This experiment searches 10 crystals that contain molybdenum for a shear modulus of 87.9 GPa, with a tolerance of 5.0 GPa. The shear modulus of each candidate is obtained separately with PBEsol in VASP 6.6.1.

Values of volume per atom from earlier calculations are given for all candidates in the table below.

\begin{tabular}{lrr}
\hline
candidate & structure & volume per atom (Å³) \\
\hline
WMoSi4 & Cmmm & 13.3 \\
NiRu2Mo & P-6m2 & 13.2 \\
MoSb & WC type & 19.3 \\
Al2Mo & P6/mmm & 14.9 \\
NbMo3N4 & P-6m2 & 10.0 \\
TiCuMo & P4/nmm & 14.2 \\
Al6MoO12 & R-3 & 9.1 \\
TaW2Mo & F-43m & 16.0 \\
CaMoO4 & I4\_1/amd & 14.8 \\
WMoN2 & Pmm2 & 10.0 \\
\hline
\end{tabular}

The choice is guided by earlier results for crystals that contain molybdenum: in most of them, a larger volume per atom is accompanied by a lower shear modulus.

The search starts with Al2Mo, which gives 72.8 GPa. Too low. Moving to a smaller volume per atom, the search takes TiCuMo, whose volume per atom is 14.2 Å³, and obtains 85.3 GPa. That identifies the crystal in question, and the search stops here.